I searched 14 crystals of three elements for a minimum direct gap of 1.24 eV, allowing 0.10 eV. The calculations were made with optB86b-vdW in VASP, one candidate after another. Before these calculations, the structures were relaxed with PBE. For all candidates the mean atomic mass was already available, as follows:

```
candidate,structure,mean atomic mass (u)
SrZrO3,I4/mcm,45.4
PbZrO3,I4/mcm,69.3
ZnBeO2,P3m1,26.6
SnTe2O6,Pa-3,52.2
Sc6GaN7,R-3m,31.3
TaAsO4,Cmmm,53.3
AlInO3,R32,38.0
Ge2SiN4,I-42d,32.8
Si3Ge3N8,Cc,29.6
TaSbO4,Cmmm,61.1
TaBiO4,Cmmm,75.7
HfGeO4,I4_1md,52.5
Si3GeO8,P-4,23.7
Ga3As2P,P3m1,65.0
```

For crystals of three elements, earlier results indicate that the minimum direct gap is mostly smaller where the mean atomic mass is higher. The choice of candidates followed this. The search began with HfGeO4, which gave 1.77 eV. That is too high, so I took a crystal with a higher mean atomic mass next: TaSbO4, with a mean atomic mass of 61.1 u. It gave 1.01 eV. A straight line through the last two results puts the target at a mean atomic mass of about 58.5 u. Of the candidates left, TaAsO4 comes nearest, at 53.3 u, and it gave 1.22 eV. This crystal is therefore the one sought, found after three runs.